Search among crystals that contain niobium for a crystal with the wanted Young's modulus

This search goes through 14 crystals that contain niobium one at a time, calculating the Young's modulus with PET-MAD-S 1.6 in UPET, until one reaches 129 GPa within 10 GPa. The table below gives the volume per atom of every candidate, taken from earlier calculations.

```json
[
  {"candidate": "ZrNb3C4", "structure": "Pmmm", "volume per atom (Å³)": 11.7},
  {"candidate": "ZrTiNb4Si12", "structure": "P2", "volume per atom (Å³)": 14.7},
  {"candidate": "Nb7Mo", "structure": "Pm-3", "volume per atom (Å³)": 18.0},
  {"candidate": "TaNbMoSi6", "structure": "P2", "volume per atom (Å³)": 14.0},
  {"candidate": "Nb4P4SeS3", "structure": "C2", "volume per atom (Å³)": 16.6},
  {"candidate": "NbWPC", "structure": "Pmma", "volume per atom (Å³)": 13.3},
  {"candidate": "Nb3W2", "structure": "Fmmm", "volume per atom (Å³)": 17.3},
  {"candidate": "TaNb3As2P2", "structure": "Pmm2", "volume per atom (Å³)": 16.7},
  {"candidate": "TaNb3N4", "structure": "P-6m2", "volume per atom (Å³)": 10.7},
  {"candidate": "NbAl10W", "structure": "P321", "volume per atom (Å³)": 15.5},
  {"candidate": "TaNb", "structure": "P4/nmm", "volume per atom (Å³)": 18.2},
  {"candidate": "LiNbP2", "structure": "R-3m", "volume per atom (Å³)": 17.0},
  {"candidate": "NbWSiC", "structure": "Pmm2", "volume per atom (Å³)": 13.6},
  {"candidate": "TaNbB2", "structure": "P-6m2", "volume per atom (Å³)": 14.7}
]
```

Among crystals that contain niobium, a larger volume per atom has mostly gone with a lower Young's modulus in earlier results. The search uses this as a guide.

The first candidate is Nb4P4SeS3, and its Young's modulus comes out as 172 GPa.

Too high. Moving to a larger volume per atom, we try Nb3W2 (17.3 Å³), which gives 153 GPa.

Linear estimate from the last two results: a volume per atom of about 18.2 Å³. The closest remaining candidate is TaNb, at 18.2 Å³, which gives 65 GPa.

That is too low, so a crystal with a smaller volume per atom is next: Nb7Mo, whose volume per atom is 18.0 Å³. It gives 131 GPa.

This crystal is the one sought, and the search ends.